The longitudinal speed of sound of 10 crystals of space group P-4m2 is calculated one by one with PBEsol (VASP) until one reaches 7.715 km/s within 0.200 km/s.

Candidates with their volume per atom, as calculated before:

```
candidate    volume per atom (Å³)
GePb2C                     24.679
In3AuSb2Te2                33.674
NaIn3Sb2Te2                36.381
Si7C                       17.260
CdSnP2                     25.073
Mg2Cu2SnSb                 19.388
Ca2CdSe2F2                 19.550
Ga3InP4                    21.341
GaIn3As4                   26.829
Ga3CuP2S2                  19.201
```

Previous results for crystals of space group P-4m2: larger volume per atom, mostly lower longitudinal speed of sound. Used to order the candidates.

First candidate: Ga3InP4. Longitudinal speed of sound: 5.694 km/s.

This is too low, so the next candidate has a smaller volume per atom: Si7C, with 17.260 Å³. It gives 8.834 km/s.

From the last two results, linearly, target at volume per atom ≈ 18.714 Å³. Ga3CuP2S2 comes closest with 19.201 Å³ and gives 5.764 km/s.

Result of the search: none. The target was 7.715 km/s, and the results together with the guiding rule narrowed the volume per atom of the wanted crystal to the range 17.260 Å³ to 19.201 Å³. The untried candidates all lie outside it. Of the three runs made, the one for Si7C came nearest, with 8.834 km/s.